The task is to find the biaxial strain in the (001) plane that puts the strain normal to the plane of TaNbAsP (Pmm2) at −0.7 %, with a tolerance of 0.1 %. We calculate with PBE, using CP2K 2026.2. The available settings are -1.5, -0.75, +0.75 and +1.5 %. There are no runs at any other setting.

The first calculation, at +1.5 %, yields −1.3 %. We know that a crystal that is stretched in a plane usually gets thinner across it. With the current value too low, that points to −0.75 %, and the run there gives 0.7 %. A linear estimate from the last two runs gives about +0.82 %. The closest available setting is +0.75 %, and it gives −0.7 %. This lies within the tolerance of the target, and the search is done.